# Finding the thickness of a film with (001) faces that gives Fe (bcc) the wanted net spin moment per atom

For Fe (bcc), I'm looking for the thickness of a film with (001) faces that gives a net spin moment per atom of 2.779 μB ± 0.020 μB, using PBE in Quantum ESPRESSO. The settings we could run are 5.7, 9.9, 14.2 and 18.4 Å. Nothing in between was computed.

Run 1 at 9.9 Å comes out at 2.579 μB. Below target. To see which way to go, the next run is at 5.7 Å, with 2.776 μB. That is within the tolerance, so the search stops here.